# Ga2O3 (R-3c): setting the density by means of pressure

This section describes a search for the pressure that brings the density of Ga2O3 (R-3c) to 6.477 g/cm³, within 0.008 g/cm³. All runs use PBEsol in VASP 6.6.1. The set of admissible settings is restricted to 0, 1.5, 3 and 6 GPa.

An initial calculation at 0 GPa yields 6.394 g/cm³.

At this stage the result is too low. It is known that pressure raises the density. The search therefore moves to 3 GPa, where the calculated value is 6.481 g/cm³.

This value agrees with the target of 6.477 g/cm³ within the tolerance, so no further run is required.